This section determines, by PBE calculations in VASP 6.6.1, the strain along [100] under uniaxial stress for which the uniaxial stress of Ni3Pt5Si6Ge2 (Pm) is 1.5 GPa, within 0.4 GPa. Results may be obtained at -2.4, -1.2, +1.2 and +2.4 %, but not at intermediate or other settings.

The search begins at −1.2 %, where the result is −1.9 GPa. At this stage the result was too low. It is known that more stretching needs more tensile stress. Accordingly, the search moved to +1.2 %, where the calculated value was 1.6 GPa. As this is within the tolerance of the target value, no further runs were made. The search required two runs. Interpolation between the runs places exactly 1.5 GPa at about +1.13 %.